For AlGaO3 (Cm) we search for the pressure that gives a lattice parameter b of 2.9761 Å within 0.0010 Å. Each run is a PBEsol calculation in VASP 6.6.1. Calculations can be done at 0, 1.5, 3 and 6 GPa, and at no other setting.

We start at 3 GPa and get 2.9693 Å. Our last value was too low, and since pressure usually shortens the lattice parameters, we know where to look next. The run at 0 GPa gives 2.9836 Å. From the last two runs, a straight line predicts the target at roughly 1.6 GPa. The nearest setting on offer is 1.5 GPa. It yields 2.9763 Å. That is close enough to 2.9761 Å to count, so the search ends after three runs.